Crystals of two elements and the search for a wanted density

This section searches 13 crystals of two elements for a density of 3.87 g/cm³, with a tolerance of 0.30 g/cm³. We compute the density of one candidate after another with PBEsol+D3(BJ) in GPAW 26.7.0.

Each candidate comes with a known mean atomic mass, listed here.

```
candidate            mean atomic mass (u)
Al3Cu (P4/mmm)                      36.12
NiSi2 (fluorite)                    38.29
Li2S (antifluorite)                 15.31
AlCu3 (Fm-3m)                       54.41
NaCl (CsCl type)                    29.22
BiO (R3m)                          112.49
KI (rock salt)                      83.00
PbTe (rock salt)                   167.40
TiAg (P4/nmm)                       77.87
NbRu (P4/mmm)                       96.99
Fe2Ge (P6/mmm)                      61.44
PtSe2 (CdI2 type)                  117.67
Rh3Ir (Cu3Au type)                 125.24
```

For crystals of two elements, previous results indicate that mean atomic mass and density mostly rise together, so that a higher mean atomic mass points to a higher density. This serves as a guide in the search.

The first candidate is Fe2Ge, and its density comes out as 8.89 g/cm³. Since the result exceeds the target, the next candidate has a lower mean atomic mass. We take Li2S (15.31 u) and find 1.78 g/cm³. From a linear estimate through the last two points, the target requires a mean atomic mass near 28.87 u. The nearest remaining candidate is NaCl, at 29.22 u, which gives 2.51 g/cm³. A straight line through the last two results puts the target at a mean atomic mass of about 55.13 u. Among the remaining candidates, AlCu3 comes nearest (54.41 u), and it gives 7.79 g/cm³. A linear estimate from the last two results places the target near a mean atomic mass of 35.71 u. We take Al3Cu, the closest of those left at 36.12 u, and obtain 4.23 g/cm³. After five runs, the search ends without a match. The results so far, together with the rule that guides the search, place the wanted crystal at a mean atomic mass between 29.22 u and 36.12 u, but none of the untried candidates falls in that range. The closest result belongs to Al3Cu, at 4.23 g/cm³.